Using VASP with PBE, 13 crystals of space group P-4m2 that contain selenium are screened one at a time for a density of 5.56 g/cm³, within 0.09 g/cm³.

Already available for all candidates is the mean atomic mass, shown below.

| candidate | mean atomic mass (u) |
|---|---|
| MgCd2Se3 | 81.0 |
| Hf2SeS3 | 88.7 |
| Be3Se4 | 49.0 |
| Zn2CdSeS2 | 64.4 |
| Zn4Se3S | 66.3 |
| Sb2Se3 | 96.1 |
| Cd4Se | 105.7 |
| Cd3SeS2 | 80.1 |
| HgCdSe2 | 117.7 |
| Zn2SeS | 60.4 |
| ZnBe2Se3 | 53.4 |
| MgHgSe2 | 95.7 |
| Nb2SnSe | 95.9 |

Among crystals of space group P-4m2 that contain selenium, a higher mean atomic mass has mostly gone with a higher density in earlier results, and the search uses this as a guide.

1. First up is Zn2SeS, at 4.59 g/cm³.
2. That is too low, so a crystal with a higher mean atomic mass is next: MgCd2Se3, with a mean atomic mass of 81.0 u. It gives 4.93 g/cm³.
3. The value is below target. A higher mean atomic mass should help, so MgHgSe2 (mean atomic mass 95.7 u) was run next and gives 5.54 g/cm³.

Since this crystal fits, the search stops after three runs.